## The Young's modulus of crystals that contain gallium compared with a target value

Among 11 crystals that contain gallium, the question is which has a Young's modulus of 79.08 GPa, within 7.00 GPa. To answer it, candidates are calculated in turn with SevenNet-l3i5 in SevenNet.

Values of the formation energy for all candidates, known from earlier calculations, are given here.

```
candidate     structure  formation energy (eV/atom)
GaIn2Sb3           P3m1                      -0.111
Sc2AlGa3N6         C2/m                      -0.855
MgZnGa4O8         F-43m                      -1.954
Ga2SbAs           P-4m2                      -0.219
GaHgSbSe            R3m                      -0.245
Lu3GaO6              R3                      -3.158
Al2Ga2InAs5          Cm                      -0.383
ZnGa4CdO8         F-43m                      -1.694
HfGa2Cu2SnO8       Imm2                      -1.604
GaNi5As          P4/mmm                      -0.277
Y6GaInN8           C2/m                      -1.240
```

For crystals that contain gallium, previous results suggest a simple guide: where the formation energy is higher, the Young's modulus is mostly lower. The candidates are picked with this in mind.

The first calculation, for Lu3GaO6, gives a Young's modulus of 172.12 GPa. Because this is too high, we try MgZnGa4O8, which has a higher formation energy (-1.954 eV/atom), and obtain 185.40 GPa. This is a step in the wrong direction. For MgZnGa4O8 the formation energy did not predict the result well, which shows that other factors matter too. The search goes on. Since the result lies above the target, we turn to a crystal with a higher formation energy. This is Al2Ga2InAs5, at -0.383 eV/atom, and it gives 74.63 GPa. This crystal is the one that was looked for, so the search ends here.